Here the search runs over crystals, not settings: 8 films that contain bismuth, each calculated in turn with r2SCAN in VASP, until one has a band gap of 1.099 eV within 0.070 eV. From earlier calculations we already know the mean nearest-neighbour distance for each candidate:

```
candidate          crystal structure    film  mean nearest-neighbour distance (Å)
CdBiS2Br(100)                   C2/m  19.9 Å                                2.618
Bi2SeO2(101)                  I4/mmm  11.1 Å                                2.342
NaBiF6(001)                    Fm-3m  13.0 Å                                2.034
CaBi2(001)                      Cmcm   6.8 Å                                3.236
Al2InBi2As(010)                   Cm   8.9 Å                                2.584
Al3GaBiAs3(11-20)                R3m   8.3 Å                                2.475
Ge2BiSbTe5(010)                   Cm   9.1 Å                                2.784
HoBi(001)                  rock salt   6.3 Å                                3.188
```

For films that contain bismuth, earlier results suggest that the band gap is mostly smaller when the mean nearest-neighbour distance is larger. We let this guide the search. We start with Ge2BiSbTe5(010). Its band gap comes out as 0.207 eV. The result is below the target, so we move to a smaller mean nearest-neighbour distance. The crystal Al3GaBiAs3(11-20), at 2.475 Å, gives 1.072 eV. That matches 1.099 eV closely enough, and we have found our crystal.